Goal: find, among 11 films that contain zirconium, a crystal whose density of states near the Fermi level is within 0.030 states/eV per atom of 0.591 states/eV per atom. The density of states near the Fermi level of each candidate is calculated separately with r2SCAN in the unnamed code. The table below lists the mean nearest-neighbour distance of every candidate, taken from earlier calculations.

| candidate | crystal structure | film | mean nearest-neighbour distance (Å) |
|---|---|---|---|
| ZrTaC2(010) | C2/m | 8.0 Å | 2.177 |
| Zr2AsN(110) | P4/mmm | 5.0 Å | 2.302 |
| ZrTiSi2(010) | – | 8 Å, Zr at the surface | 2.645 |
| Zr2Ni(101) | I4/mcm | 10.0 Å | 2.623 |
| ZrNbN2(11-20) | P-6m2 | 6.1 Å | 2.094 |
| ZrTa2N3(10-10) | P-62m | 18.3 Å | 2.106 |
| ZrTaIr2Si2(100) | Pmn2_1 | 5.8 Å | 2.470 |
| ZrSi2(110) | Fddd | 4.4 Å | 2.489 |
| ZrPd7As2(100) | I4/mmm | 8.1 Å | 2.548 |
| Zr3AlIn2(110) | P4/mmm | 6.5 Å | 3.026 |
| ZrTiSi2Ge2(110) | F222 | 4.4 Å | 2.547 |

Among films that contain zirconium, a larger mean nearest-neighbour distance has mostly gone with a higher density of states near the Fermi level in earlier results, and the search uses this as a guide. First, Zr3AlIn2(110) is calculated. Its density of states near the Fermi level is 1.015 states/eV per atom. The result exceeds the target. Moving to a smaller mean nearest-neighbour distance, we take ZrPd7As2(100) (2.548 Å), which gives 0.453 states/eV per atom. From a straight line through the last two points, the target lies at a mean nearest-neighbour distance of about 2.665 Å, so ZrTiSi2(010), the nearest remaining candidate at 2.645 Å, is next and gives 0.601 states/eV per atom. This value matches the target of 0.591 states/eV per atom within the tolerance, so the search ends with this crystal.